## Targeting a specified band gap in Mg3As2 (Pn-3m) through control of biaxial strain in the (001) plane

At what biaxial strain in the (001) plane does Mg3As2 (Pn-3m) attain a band gap of 0.407 eV, to within 0.010 eV? Calculations with PBEsol in the unnamed code are used to answer this. Calculations are available only at the following settings: 0, +0.8, +1.6 and +2.4 %.

A first calculation is made at 0 % and returns 0.599 eV.

The first run lay at the limit of the available settings, and its value is too high. Of the settings left, +0.8 % is taken next. The result is 0.504 eV.

The last two results, joined by a straight line, point to about +1.62 %. Calculation at the nearest available setting, +1.6 %, returns 0.406 eV.

The result lies within the tolerance, so the search is concluded.